We want the band gap of Al3AsPN (Imm2) to be 2.158 eV, within 0.004 eV. The question is which strain along [010] under uniaxial stress gives this. Calculations with r2SCAN0 in VASP answer it. The atomic positions and cells had already been relaxed with r2SCAN. The allowed settings are -1, -0.5, 0, +0.5 and +1 %. We cannot run a calculation at any other setting.

The first setting is 0 %. The value there is 2.147 eV.

Too low. With one point we cannot tell which way to move. So we try +1 %. The result is 2.170 eV.

A linear estimate from the last two runs gives about +0.48 %. The nearest available setting is +0.5 %. There we get 2.158 eV.

This value is close enough to the target of 2.158 eV. The search stops here.